This search looks for the pressure that gives Ti3AlC (Pm-3m) a mean nearest-neighbour distance of 2.264 Å. The tolerance is 0.002 Å. Each run uses SevenNet-0 in SevenNet. The search is limited to 0, 2, 4 and 6 GPa. Runs cannot be made at any other setting.

The search starts at 6 GPa. The result is 2.228 Å.

The value so far is too low. It is known that pressure usually brings the atoms closer together. The next setting is therefore 2 GPa. It gives 2.251 Å.

A straight line through the last two runs reaches the target at about -0.3 GPa. The nearest available setting is 0 GPa. It gives 2.263 Å.

The target is met. The search ends here, after three runs.

The table lists all runs described above. They appear in the order they were made.

```json
[
  {"pressure (GPa)": 6, "mean nearest-neighbour distance (Å)": 2.228},
  {"pressure (GPa)": 2, "mean nearest-neighbour distance (Å)": 2.251},
  {"pressure (GPa)": 0, "mean nearest-neighbour distance (Å)": 2.263}
]
```